Using VASP 6.6.1 with PBEsol, runs for AlPt (P2_13) at different values of pressure are made until the minimum optical phonon frequency comes within 0.70 cm⁻¹ of 104.45 cm⁻¹. Runs can be done at 0, 2.5, 5 and 7.5 GPa only.

The search starts at 0 GPa, which gives 98.63 cm⁻¹. Undershoot on run one, taken at the limit of the settings. Moving inward to 2.5 GPa, the value is 102.50 cm⁻¹. Right direction, too short a step. Moving on to 7.5 GPa gives 109.28 cm⁻¹. From the last two runs, a linear estimate gives roughly 3.9 GPa. The closest setting that can be run is 5 GPa, and it yields 105.98 cm⁻¹. No setting meets the tolerance. 2.5 GPa and 5 GPa are neighbours and bracket 104.45 cm⁻¹, yet both miss. The nearer one is 5 GPa, with 105.98 cm⁻¹. Linear interpolation puts the target at roughly 3.9 GPa.